Point defects in crystals that contain hafnium: selection by change in volume per atom

Task: find which of 12 point defects in crystals that contain hafnium has a change in volume per atom of -1.187 %, within 0.080 %. The change in volume per atom is calculated for one candidate at a time with rVV10 in the unnamed plane-wave code. Table of distances to the site's neighbours for all candidates, taken from earlier calculations:

\begin{tabular}{lrrr}
\hline
candidate & crystal structure & defect & mean distance to neighbours (Å) \\
\hline
Hf3Te4S2 & P3m1 & As-doped, cell of 36 atoms & 2.649 \\
Hf2PtS6 & P-3m1 & P-doped, cell of 36 atoms & 2.568 \\
Hf2TiTaSe8 & C2/m & Te-doped, cell of 36 atoms & 2.863 \\
Zr2Hf3SeS9 & Cm & I-doped, cell of 30 atoms & 2.997 \\
HfSe2 & CdI2 type & 25\% In & 2.799 \\
Hf2Te3Se & P3m1 & As-doped, cell of 24 atoms & 2.661 \\
HfPtSn2S8 & P3m1 & Se-doped, cell of 36 atoms & 2.721 \\
Hf4TaTe4S6 & P-3m1 & Cl-doped, cell of 60 atoms & 2.675 \\
Hf3WSe8 & Pmm2 & P-doped, cell of 24 atoms & 2.549 \\
HfS2 & CdI2 type & Se-doped, cell of 27 atoms & 2.702 \\
Zr2HfTe2Se2S2 & C2 & Sb-doped, cell of 27 atoms & 2.883 \\
ZrHfTiS6 & P3m1 & Se-doped, cell of 36 atoms & 2.623 \\
\hline
\end{tabular}

Among point defects in crystals that contain hafnium, a larger distance to the site's neighbours has mostly gone with a larger change in volume per atom in earlier results, and the search uses this to choose the next candidate.

First candidate: Te-doped Hf2TiTaSe8. Calculated change in volume per atom: 1.152 %.

The value exceeds the target. Next is P-doped Hf2PtS6, which has a smaller distance to the site's neighbours (2.568 Å). Result: -1.186 %.

The value agrees with -1.187 % within tolerance, which identifies this crystal as the one being searched for.